Which of 14 zirconium-doped crystals has a substitution energy of -0.83 eV, within 0.10 eV? To find out, we calculate the substitution energy with r2SCAN in VASP for one candidate after another. Earlier calculations provide the change in volume per atom for all candidates. They are collected here.

```
candidate  crystal structure                      defect  change in volume (%)
Ba2TaBiO6                R-3  Zr-doped, cell of 40 atoms                   0.1
Au5Sn                    R32  Zr-doped, cell of 24 atoms                  -0.3
LaYAl2O6                 R32  Zr-doped, cell of 40 atoms                  -0.2
HfTa2C3               I4/mmm  Zr-doped, cell of 30 atoms                   0.3
YC2                   I4/mmm  Zr-doped, cell of 24 atoms                  -2.5
SrAg2                   Imma  Zr-doped, cell of 24 atoms                  -3.1
NbWC                  P4/nmm  Zr-doped, cell of 24 atoms                   1.1
NbSiC2                  P3m1  Zr-doped, cell of 32 atoms                   1.0
Ta2NbN3                  P-6  Zr-doped, cell of 36 atoms                   0.5
HfIr3             Cu3Au type  Zr-doped, cell of 32 atoms                   0.2
ScAg               CsCl type  Zr-doped, cell of 32 atoms                   0.1
HfWCN                   P3m1  Zr-doped, cell of 36 atoms                   0.2
La2O3                  P-3m1  Zr-doped, cell of 30 atoms                  -2.6
ScAl2            cubic Laves  Zr-doped, cell of 24 atoms                  -0.4
```

In earlier results for zirconium-doped crystals, the substitution energy was mostly lower when the change in volume per atom was larger. The next candidate is chosen with this in mind. The search begins with Zr-doped NbSiC2, and the result is -0.36 eV. Since the result exceeds the target, the next choice is Zr-doped NbWC, whose change in volume per atom of 1.1 % is larger. It yields -0.92 eV. Zr-doped NbWC meets the target with -0.92 eV. The search took two runs.